Among 13 crystals that contain yttrium, a crystal with a longitudinal speed of sound of 8.91 km/s, within 0.20 km/s, was sought by calculating the longitudinal speed of sound of one candidate after another with PET-OMat-S in UPET. For all candidates, the mean atomic mass is known beforehand, as shown below.

| candidate | mean atomic mass (u) |
|---|---|
| YScGaN3 (P3m1) | 41 |
| YScAl2N4 (R3m) | 30 |
| Y2TiCuO6 (P2_1/m) | 39 |
| Y2Sc4GaInN8 (Fmm2) | 41 |
| YSc4N5 (I4/m) | 34 |
| YScIn2N4 (I-4m2) | 52 |
| Y2AlGaP4 (Cm) | 50 |
| YPt2 (cubic Laves) | 160 |
| LuYV2O8 (I-4) | 41 |
| Lu2YCd3 (P-3m1) | 129 |
| Y2MgS4 (P-6m2) | 47 |
| YGa2 (P6/mmm) | 76 |
| SrY2CoO5 (Immm) | 45 |

In earlier results for crystals that contain yttrium, the longitudinal speed of sound mostly falls as the mean atomic mass rises, and this relation guided which candidate came next. The initial candidate, Y2Sc4GaInN8, has a calculated longitudinal speed of sound of 7.22 km/s. As the value is below the target, YScAl2N4 is chosen next for its lower mean atomic mass of 30 u, and it gives 8.77 km/s. Its result meets the target of 8.91 km/s within the tolerance, which identifies it as the crystal sought.